This section follows a search for the strain along [010] under uniaxial stress at which the transverse strain of TaGa (Cmmm) equals 1.09 % within 0.10 %, using LDA in GPAW 26.7.0. The calculations can only be run at the following settings: -3, -1.5, +1.5 and +3 %.

The search begins at +1.5 %, where the value is −0.46 %. As a crystal that is stretched in one direction usually shrinks across it, and the present value is too low, the search moves towards −3 %. With this setting we obtain 1.08 %. This agrees with the target within the tolerance, which concludes the search.